Task: find the biaxial strain in the (0001) plane at which GeSb2Te4 (R-3m) has an in-plane stress of 0.74 GPa, give or take 0.10 GPa. Each run uses PBEsol in CP2K. Only a fixed set of settings is allowed: -2.4, -1.2, +1.2 and +2.4 %.

At −2.4 %, the starting point, the value is −1.14 GPa. So far the value is too low. Since more stretching needs more tensile stress, the search moves to −1.2 %. The result is −0.70 GPa. A straight line through the last two runs reaches the target at about +2.7 %. The nearest setting available is +2.4 %. It gives 1.10 GPa. From the last two runs, a linear estimate gives roughly +1.7 %. The closest setting we can use is +1.2 %. There the value is 0.68 GPa. The result falls within the tolerance. No further runs are needed.